Calculations with PBE+D4 in CP2K 2026.2 determine the share of Ba replaced by Cs at which the distance to the site's neighbours of Ba2Ag2BiP (P-6m2) comes to 3.6383 Å, within 0.0200 Å. Runs can be performed at 0, 5.56, 12.5 and 25 % and at no other setting.

At 0 %, the first result is 3.5747 Å.

Since the first run, at an extreme setting, came out too low, only the settings on one side remain. Setting 5.56 % follows and gives 3.6745 Å.

No setting meets the tolerance. The target 3.6383 Å lies between the results for 0 % and 5.56 %, but neither is close enough. The nearest is 5.56 %, with 3.6745 Å. Linear interpolation reaches the target at about 3.5 %.